### Which share of Br replaced by I gives LiBr (rock salt) the wanted longitudinal speed of sound

Question: which share of Br replaced by I brings the longitudinal speed of sound of LiBr (rock salt) to 3.209 km/s, within 0.040 km/s? Method: PBE in SIESTA. The settings that can be computed are 0, 25, 50, 75 and 100 %.

The search starts at 0 %. The result there is 3.951 km/s. The first run sat at the edge of the available settings. It came out too high. Settings on only one side are left to try. The run with 50 % gives 3.443 km/s.

The last two points, joined by a straight line, meet the target at about 73 %. The closest setting on offer is 75 %. There the value is 3.321 km/s. A straight line through the last two runs reaches the target at about 98 %. The nearest available setting is 100 %. It gives 3.229 km/s. The search ends here, after four runs. The result is within the tolerance.